## Tuning the volume per atom of LiSiNO (Pca2_1) through the strain along [010] under uniaxial stress

The question was at which strain along [010] under uniaxial stress the volume per atom of LiSiNO (Pca2_1) reached 9.880 Å³, within 0.010 Å³. We answered it with PBE calculations in the unnamed code. We could run the calculations at -3.6, -2.4, -1.2 and 0 % and at no other settings.

First we tried 0 %. That gave 10.045 Å³. Stretching a crystal usually gives it more volume. The value so far was too high, so this fixed the side to search. We ran -1.2 % and obtained 9.962 Å³.

Fitting a straight line to the last two points gave about -2.4 %. At -2.4 %, the nearest available setting, the value was 9.881 Å³. This lay within the tolerance of the target, so we stopped.